# Finding the pressure that gives CaMg3Se4 (Cm) the wanted lattice parameter a

We look for the pressure that brings the lattice parameter a of CaMg3Se4 (Cm) to 13.75 Å, with a tolerance of 0.02 Å. The calculations use TM as implemented in VASP. The choice is restricted to the settings 0, 1, 2 and 3 GPa, since runs are possible at these values only.

Our first run is at 0 GPa and gives 15.58 Å. So far the value is too high. Since pressure usually shortens the lattice parameters, the next run moves to the side that this points to, with 1 GPa, and gives 13.79 Å.

The step helped, though not enough. Continuing to 2 GPa gives 13.74 Å. With the result inside the tolerance around the target of 13.75 Å, the search is complete.